### Screening crystals that contain iodine for a target density

Which of 14 crystals that contain iodine reaches a density of 3.847 g/cm³, within 0.300 g/cm³? We compute candidates one by one using PBE in VASP. Each candidate comes with a known mean atomic mass, as follows:

```
candidate  structure  mean atomic mass (u)
CsI4           F-43m                 128.1
Na4ICl3       P4/mmm                  40.7
HoTeI          P-6m2                 139.8
Sr2I            Pnnm                 100.7
AgI2          P4/mmm                 120.6
GeI        rock salt                  99.8
Si2I          P4/nmm                  61.0
TaI           P6/mmm                 153.9
Si3B3I         Pm-3m                  34.8
AgSn2SeI3       Amm2                 115.0
Ca2SeI2       P6/mmm                  82.6
Sm4TaI        P4/mmm                 151.5
Al3S4I         P-43m                  42.0
WI              R-3m                 155.4
```

The choice follows a trend from earlier results: in crystals that contain iodine, the mean atomic mass and density mostly rise together, so a higher mean atomic mass points to a higher density. We start with AgI2 and get 5.781 g/cm³. That is too high, so we move to a crystal with a lower mean atomic mass: GeI, at 99.8 u. It gives 5.280 g/cm³. Linear estimate: a mean atomic mass of about 40.3 u. Nearest remaining candidate: Na4ICl3 (40.7 u). Result: 2.684 g/cm³. We fit a straight line to the last two results and find a mean atomic mass of about 67.2 u. Among the rest, Si2I (61.0 u) is nearest. It gives 4.114 g/cm³. The result meets the target of 3.847 g/cm³, so this crystal is the answer.